Finding the pressure at which YNbCoAu (Amm2) reaches a given volume per atom

At which pressure would the volume per atom of YNbCoAu (Amm2) come to 17.22 Å³, within 0.09 Å³? This was determined by MACE-MPA-0 calculations in MACE. The set of settings at which runs could be made was restricted to 0, 3, 6 and 12 GPa.

A first calculation was made at 0 GPa. The result was 19.09 Å³.

Because pressure lowers the volume per atom, a result that was too high indicated which side to search next. The workflow ran 6 GPa and obtained 18.06 Å³.

A linear estimate from the last two runs put the target at about 10.9 GPa, so the next run was made at the nearest available setting, 12 GPa. It gave 17.28 Å³.

With the result within the tolerance around the target of 17.22 Å³, the search was complete after three runs.